This page tracks a search through 11 crystals that contain ruthenium for a density of 9.864 g/cm³ within 0.300 g/cm³, with each candidate calculated separately in GPAW at the PBE level.

The mean atomic mass is already known for every candidate and is listed below.

```
candidate                  mean atomic mass (u)
FeRu (CsCl type)                          78.46
RuPbO3 (cubic perovskite)                 71.25
HfRu3 (Cu3Au type)                       120.42
Sr2TiRuS6 (I4/m)                          51.65
Ru2Mo2CN3 (P3m1)                          56.01
YRu2P2 (I4/mmm)                           70.60
BaSr2Ru3O9 (Cmmm)                         50.65
LiRu6P4 (P-6m2)                           67.02
Ru2B3C (Pmn2_1)                           41.10
RuRe5 (P-62m)                            172.02
Ru4GeC3 (R3m)                             64.12
```

For crystals that contain ruthenium, earlier results suggest that the mean atomic mass and the density mostly rise together, so those with a higher mean atomic mass tend to have a higher density. This guides the choice.

Starting with HfRu3, the density is 12.998 g/cm³. Because the result is too high, we choose FeRu next, whose mean atomic mass of 78.46 u is lower. Its value is 10.046 g/cm³. This is the crystal we were looking for, so the search ends here, after two runs.